Here, 15 crystals of space group Pm are candidates, and the task is to find one whose band gap is 1.7 eV, within 0.1 eV. Band gap is calculated for each in turn with PBE in Quantum ESPRESSO. PBEsol was used beforehand to relax the crystal structures. Known values of mean atomic mass for all candidates are as follows.

```
candidate	mean atomic mass (u)
Cd4SeS3	78.10
Ni4Si3Ge	48.96
AlGaAsP	50.65
Zr3Si3N8	33.57
ZrHf2Ti3Al2Ni	78.27
CoNi2PtSi4	60.47
ZrHfTi2O8	41.12
Ni2PdIrSi4	66.05
YBiH2O4	45.49
TaNb2V3N6	50.30
LaScTiBiO6	53.67
Ga2In2As3N	75.98
Cd3HgSeS3	89.12
K2Y2S3O	46.02
Ga4SeS3	56.76
```

For crystals of space group Pm, earlier results indicate that the band gap is mostly smaller where the mean atomic mass is higher, which informs the choice of candidate. Starting with ZrHfTi2O8, the band gap comes out as 2.8 eV. Since the result is too high, Ga4SeS3 is chosen for its higher mean atomic mass (56.76 u). It gives 1.7 eV. This is within the tolerance of the target, so this crystal is the one sought.